This protocol describes a search through 10 crystals of space group R3m that contain sulfur for a formation energy of −0.964 eV/atom, within 0.030 eV/atom. The candidates are calculated one by one with SevenNet 0.13.0 at the SevenNet-0 level. Before the search, the mean atomic mass of each candidate is available. The values are these:

```
candidate	mean atomic mass (u)
Zn4CdS5	53
ZnHgTeS	106
CdPbSeS	108
Mg2Zn3SeS4	45
TiSn3TeS7	63
Na2Li2SeS	28
MgCdTeS	74
KNbS3	46
MgPbSeS	86
CdSn4Te4S	113
```

Among crystals of space group R3m that contain sulfur, a higher mean atomic mass mostly goes with a higher formation energy, as earlier results show. We use this to choose which candidate to calculate.

We begin with Na2Li2SeS. Result: −1.117 eV/atom.

That is too low, so a crystal with a higher mean atomic mass is next: Mg2Zn3SeS4, with a mean atomic mass of 45 u. It gives −0.997 eV/atom.

The last two results, on a straight line, point to a mean atomic mass of roughly 50 u. Among those left, Zn4CdS5 is closest (53 u). Result: −0.761 eV/atom.

A straight line through the two latest points gives a mean atomic mass of about 46 u. The nearest candidate left is KNbS3 (46 u), which gives −0.972 eV/atom.

This value matches the target of −0.964 eV/atom, so the crystal is the one sought, and we stop here.